**Matching a desired band gap across crystals that contain nitrogen**

We sought which of 12 crystals that contain nitrogen has a band gap of 3.470 eV, within 0.100 eV, calculating the band gap one candidate at a time with revPBE in Quantum ESPRESSO 7.5. The crystal structures used in these calculations had previously been relaxed at the PBEsol level. For every candidate, the mean atomic mass was available beforehand and is given below.

| candidate | mean atomic mass (u) |
|---|---|
| AlGaB2N4 (P3m1) | 21.79 |
| Ge2N2O (Cmc2_1) | 37.85 |
| Sc3Al3In2N8 (C2/m) | 34.84 |
| Si3N4 (I-43d) | 20.04 |
| Si3N4 (Fd-3m) | 20.04 |
| Y2In3N5 (R-3m) | 59.23 |
| GaInN2 (P3m1) | 53.14 |
| YGa5N6 (Cm) | 43.46 |
| ScInN2 (R-3m) | 46.95 |
| YScSi3N4O3 (Cmm2) | 26.85 |
| Ca3FeN3 (P6_3/m) | 31.16 |
| ScN (P6_3/mmc) | 29.48 |

In earlier results for crystals that contain nitrogen, crystals with a higher mean atomic mass mostly had a smaller band gap, which guides the selection here. For the first candidate, YScSi3N4O3, the calculation gives 2.626 eV. Being too low, this led us to a candidate with a lower mean atomic mass, namely Si3N4 (Fd-3m) (20.04 u), for which the calculation gives 3.471 eV. The search therefore ends with this crystal, which is the one that was sought.